### Finding the biaxial strain in the (001) plane at which BaNaZrBiO6 (F-43m) has a desired density

Using VASP 6.6.1 with PBEsol, we searched for the biaxial strain in the (001) plane that brought the density of BaNaZrBiO6 (F-43m) to 6.34 g/cm³, within a tolerance of 0.01 g/cm³. Only the settings -0.5, 0, +0.5 and +1 % were available for the calculations.

At +0.5 %, the initial run resulted in 6.39 g/cm³.

It is known that stretching a crystal usually lowers its density. As the current value was too high, +1 % was tried next and yielded 6.34 g/cm³.

The target of 6.34 g/cm³ was thus met within the tolerance, and no further runs were made.